We searched for the strain along [100] under uniaxial stress that brings the volume per atom of SrRuO3 (I4/mcm) to 12.45 Å³ within 0.01 Å³, using PET-OMat-S in UPET 0.3.1. The calculations are limited to -0.75, 0, +0.75 and +1.5 %.

Starting at +1.5 %, we obtain 12.49 Å³. So far the result is too high, and stretching a crystal usually gives it more volume. The search therefore moves to 0 %, with 12.42 Å³.

A straight line through the last two runs reaches the target near +0.64 %. The nearest available setting, +0.75 %, gives 12.45 Å³. The target, 12.45 Å³, is met within tolerance, and the search ends.